Adjustment of the mean nearest-neighbour distance of Al2GaInN4 (Cm) by variation of the biaxial strain in the (001) plane

Sought is the biaxial strain in the (001) plane at which Al2GaInN4 (Cm) has a mean nearest-neighbour distance of 1.953 Å (within 0.002 Å). Calculations with PBE in CP2K 2026.2 are used for this. No settings other than -2, -1, 0, +1 and +2 % are accessible for the runs.

The search is started at 0 %, where 1.945 Å results. Because stretching a crystal usually moves its atoms apart, a value that is too low indicates on which side the next setting should lie. The setting +2 % was taken and yielded 1.958 Å.

About +1.2 % is obtained as a linear estimate from the last two runs. +1 % is the nearest setting available, and 1.953 Å is found there. The target of 1.953 Å is reached within the tolerance. No further settings were tried.